The task is to pick from 14 films that contain indium one whose surface energy is 0.457 J/m², to within 0.060 J/m². I run PBEsol calculations in the unnamed plane-wave code for one candidate after another. From earlier calculations, the candidates have the following mean nearest-neighbour distances.

| candidate | crystal structure | film | mean nearest-neighbour distance (Å) |
|---|---|---|---|
| Hf2InPt2Sb(110) | I-42d | 4.5 Å | 2.62 |
| GaInN2(11-20) | R-3m | 4.7 Å | 2.13 |
| In5Sn(10-10) | R32 | 8.2 Å | 3.15 |
| GaInTe5(100) | I-4 | 4.0 Å | 2.71 |
| AlIn4As3P2(100) | I-4m2 | 8.4 Å | 2.52 |
| La2ScInO6(010) | P2_1/c | 5.9 Å | 2.10 |
| In5As4P(100) | I-4 | 19.1 Å | 2.60 |
| InAgSn(010) | Amm2 | 5.2 Å | 2.92 |
| In4As2PN(11-20) | R3m | 4.1 Å | 2.37 |
| In5P3N2(11-20) | R3m | 7.8 Å | 2.27 |
| YSc2In2N5(100) | C2/m | 14.0 Å | 2.20 |
| CrIn2TeO8(010) | Cmmm | 3.4 Å | 1.98 |
| GaIn5N6(10-10) | P31m | 15.6 Å | 2.05 |
| InAlN2(11-20) | R-3m | 6.2 Å | 1.97 |

Earlier results for films that contain indium show that those with a larger mean nearest-neighbour distance mostly have a lower surface energy. I use this to choose the next candidate.

My first choice is YSc2In2N5(100), which gives 2.278 J/m². The result is above the target. Next I try In5Sn(10-10), whose mean nearest-neighbour distance is larger (3.15 Å), and obtain 0.465 J/m². With this I have found the crystal for the target of 0.457 J/m² after two runs.